The aim is to find the biaxial strain in the (001) plane at which the mean nearest-neighbour distance of CdCu2SiSe4 (I-4) equals 2.371 Å, within a tolerance of 0.001 Å. The calculations use PET-OMAD-S in UPET. The set of settings at which calculations were possible is limited to -1.2, 0, +1.2 and +2.4 %.

The search begins at 0 %, where the value obtained is 2.376 Å.

The search has so far produced a value that is too high. As stretching a crystal usually moves its atoms apart, the next run is made at -1.2 %, which returns 2.371 Å. Since this agrees with the target of 2.371 Å to within the tolerance, the search concludes after two runs.